Using PBEsol in ABINIT, I searched for the biaxial strain in the (100) plane at which ZrHfGe2O8 (P2) has a mean nearest-neighbour distance of 1.9147 Å, within 0.0004 Å. Runs were only possible at -1, -0.5, 0, +0.5 and +1 %, so the answer is limited to those points.

First try: 0 %, which gives 1.9128 Å. The value so far is too low. Since stretching a crystal usually moves its atoms apart, the next setting to try is +0.5 %, which gave 1.9150 Å. Close enough: the result is within tolerance, and two runs were needed in total. By interpolation between the runs, the setting for exactly 1.9147 Å is near +0.432 %.